So for GaInCu2S4 (I-42m), we're looking for the pressure where the band gap comes out at 0.40 eV, within 0.01 eV. The runs are PBEsol, done in SIESTA 5.4.2. Structures first, then these numbers. The structures were relaxed with HSE06. The choices are 0, 1.5, 3, 4.5 and 6 GPa. Those are the only settings we can run.

Start with 6 GPa. It comes out at 0.68 eV.
Too high at the extreme setting. So we can drop that end and look only the other way. 4.5 GPa is next. The result is 0.65 eV.
Right direction, too small a step. Next is 3 GPa. Result: 0.56 eV.
The straight line through the last two results reaches the target near 0.3 GPa. So next is 0 GPa, the closest we have. That gives 0.40 eV.
That is within the tolerance. We stop here.